### A wanted effective electron mass among crystals of space group C2

Among 9 crystals of space group C2, I want one whose effective electron mass is 0.52 mₑ, within 0.02 mₑ. I run LDA in GPAW, one candidate after another. I relaxed all crystal structures with r2SCAN before these calculations.

I start from the minimum direct gaps calculated earlier for each candidate.

```json
[
  {"candidate": "AlInHgTe2S2", "minimum direct gap (eV)": 0.673},
  {"candidate": "MgAlInTe2S2", "minimum direct gap (eV)": 1.327},
  {"candidate": "ZrSnO4", "minimum direct gap (eV)": 2.587},
  {"candidate": "Sc3Ga2InN6", "minimum direct gap (eV)": 1.663},
  {"candidate": "Ga5As2P3", "minimum direct gap (eV)": 1.127},
  {"candidate": "Si2GeSnO8", "minimum direct gap (eV)": 3.336},
  {"candidate": "CaAlInTe2S2", "minimum direct gap (eV)": 2.109},
  {"candidate": "GeC3O8", "minimum direct gap (eV)": 4.284},
  {"candidate": "Sc3Al2InN6", "minimum direct gap (eV)": 1.647}
]
```

I rely on a trend seen in earlier results for crystals of space group C2: a larger minimum direct gap usually means a larger effective electron mass.

I begin with Si2GeSnO8 and get an effective electron mass of 0.59 mₑ. Too high. Moving to a smaller minimum direct gap, the next choice is ZrSnO4 (2.587 eV), which yields 0.75 mₑ. The rule of thumb fails for ZrSnO4: its result moved away from the target. The minimum direct gap alone is not enough. I continue. As the value exceeds the target, a crystal with a smaller minimum direct gap is chosen next. This is Sc3Ga2InN6, at 1.663 eV, and the result is 0.52 mₑ. Done: Sc3Ga2InN6, with 0.52 mₑ.